### Selecting from crystals that contain selenium by density

The density is to be 6.750 g/cm³, within 0.200 g/cm³, for one of 14 crystals that contain selenium. Candidates are calculated singly with r2SCAN, using VASP. Each candidate's mean atomic mass is already available and is listed here.

\begin{tabular}{lr}
\hline
candidate & mean atomic mass (u) \\
\hline
Pt2SeS (P4/mmm) & 125 \\
Mg3CdSe2S2 (Cm) & 51 \\
ZnIn2Te3Se (Cm) & 108 \\
MnSe (NiAs type) & 67 \\
Mg3Zn2Cd4Se9 (Cm) & 76 \\
CuBSeS (I2\_12\_12\_1) & 46 \\
BePbSeS (Pmm2) & 82 \\
Pb2TeSe (R-3m) & 155 \\
Ge2SnTe2Se (P3m1) & 100 \\
Cu2GeSe3 (Imm2) & 73 \\
Pb4TeSeS2 (I-4m2) & 137 \\
GaInTl2Se4 (I-42m) & 114 \\
Mg3Se2S (P-3m1) & 44 \\
Mg2Cd3Hg3Se8 (P222) & 101 \\
\hline
\end{tabular}

Earlier results for crystals that contain selenium show that those with a higher mean atomic mass mostly have a higher density. This guides the choice.

Starting with Mg3Zn2Cd4Se9, the calculated density is 4.748 g/cm³. The result is too low, so a crystal with a higher mean atomic mass comes next: ZnIn2Te3Se, with a mean atomic mass of 108 u. It gives 5.479 g/cm³. Too low, so Pt2SeS is tried next, with its higher mean atomic mass of 125 u. Result: 12.241 g/cm³. Linearly, the target corresponds to a mean atomic mass of about 111 u. Among the remaining crystals, GaInTl2Se4, with 114 u, is nearest. It gives 6.785 g/cm³. We have found the crystal matching 6.750 g/cm³, after four runs.